We want to find, among 14 crystals of space group C2/m, one whose band gap is 1.449 eV to within 0.100 eV. Each candidate is calculated in turn with HSE06@PBE in GPAW 26.7.0. Structure relaxation was done separately with r2SCAN+D3(BJ) before the calculations shown here. For guidance, the table below gives the known mean atomic mass of each candidate.

```
candidate    mean atomic mass (u)
Zr3HfS8                     59.05
ZrHf2Se6                   102.45
Pt2SnS6                     77.91
GeAs                        73.78
Sb2S3                       67.94
Zn3Bi2S2Cl8                 64.12
ZrHfS4                      66.33
Zr2Hf3S10                   69.23
PtSn2S6                     69.43
Hf2PtS6                     82.71
AlB3N4                      14.43
In2TeSe                    109.05
YCl3                        48.81
Ga3Te2S                     82.74
```

Among crystals of space group C2/m, a higher mean atomic mass has mostly gone together with a smaller band gap in earlier results. We use this to choose the next candidate. For YCl3, the first candidate, the calculation yields 6.094 eV. That is too high, so a crystal with a higher mean atomic mass is next: In2TeSe, whose mean atomic mass is 109.05 u. It gives 1.090 eV. From a straight line through the previous two points, the target should correspond to a mean atomic mass near 104.73 u. ZrHf2Se6, with 102.45 u, is the closest candidate left and comes out at 1.215 eV. A linear estimate based on the last two results points to a mean atomic mass of about 90.09 u. Among the candidates still open, Ga3Te2S (82.74 u) is nearest, giving 1.556 eV. The search ends here without a match. Going by the results so far and the rule that guided the search, the crystal we are after should have a mean atomic mass between 82.74 u and 102.45 u, but none of the candidates we have not yet tried falls in that range. The closest result came from Ga3Te2S, at 1.556 eV.